**Which of the crystals that contain oxygen reaches the wanted band gap**

Among 15 crystals that contain oxygen, which has a band gap of 2.81 eV, within 0.10 eV? To find out, we calculated the band gap of one candidate at a time with r2SCAN+D3(BJ) in GPAW 26.7.0. The table below lists the mean atomic mass of each candidate, which is already known.

| candidate | mean atomic mass (u) |
|---|---|
| SrHg2SnO5 (P3m1) | 76.4 |
| TeSeO6 (C2) | 37.8 |
| CdSn5O6 (P4mm) | 66.8 |
| ZrMo2O8 (P-3m1) | 37.4 |
| Hg2TeO4 (P2/c) | 84.7 |
| CdH2O2 (P-3m1) | 29.3 |
| SnSeO (P3m1) | 71.2 |
| AgCNO (P2_1/m) | 37.5 |
| PbO (Pbcm) | 111.6 |
| In2CdSnO6 (P-3m1) | 55.7 |
| ScHO2 (Pnma) | 19.5 |
| NbCl3O (P4_2/mnm) | 43.1 |
| Ag2Bi2SO3 (Imm2) | 89.2 |
| InCuO (Cmme) | 64.8 |
| Bi2Te2O (P4/nmm) | 137.8 |

Among crystals that contain oxygen, a higher mean atomic mass mostly goes with a smaller band gap, according to earlier results. This guides which candidate to try next.

A first calculation for ScHO2 gives 5.25 eV. The value lies above the target. A crystal with a higher mean atomic mass is therefore next: CdSn5O6, whose mean atomic mass is 66.8 u. It gives 0.00 eV. Fitting a straight line to the last two results gives a mean atomic mass of about 41.5 u for the target. The next candidate is NbCl3O (43.1 u), the nearest one remaining, which gives 2.77 eV. With this result, the crystal is identified after three runs.